Which of 14 crystals that contain cerium has a formation energy of -1.12 eV/atom, within 0.10 eV/atom? The formation energy is calculated for one candidate at a time. The calculations use PBE in VASP 6.6.1.

The table below shows the mean nearest-neighbour distance for each candidate. These values come from earlier calculations.

| candidate | mean nearest-neighbour distance (Å) |
|---|---|
| CeCuGeH (P-3m1) | 2.134 |
| CeAsO (P4/nmm) | 2.370 |
| SrCeCuO4 (I4mm) | 2.074 |
| LiCe2ZnIn2 (P-6m2) | 2.886 |
| CeNi4Ge (Cmmm) | 2.507 |
| LaCeNi5Cu5 (Amm2) | 2.542 |
| CeZr3O8 (Pm-3m) | 2.242 |
| LaCeTa2S2 (P4mm) | 2.764 |
| CeAsS (P4/nmm) | 2.841 |
| CePt2Si2 (P4/nmm) | 2.601 |
| CaCeZr2O7 (Imma) | 2.142 |
| Ce2ZrZnO6 (Fm-3m) | 2.192 |
| CeTiSO2 (P4/mmm) | 2.229 |
| CeNi2SiGe (I4mm) | 2.490 |

The choice is guided by earlier results. In crystals that contain cerium, the mean nearest-neighbour distance and the formation energy mostly rise together. A larger mean nearest-neighbour distance points to a higher formation energy. CeAsO is calculated first. The result is -2.12 eV/atom. The value is too low. The next crystal, CePt2Si2, has a larger mean nearest-neighbour distance: 2.601 Å. It gives -1.09 eV/atom. The value lies within the tolerance. The crystal we wanted has been found.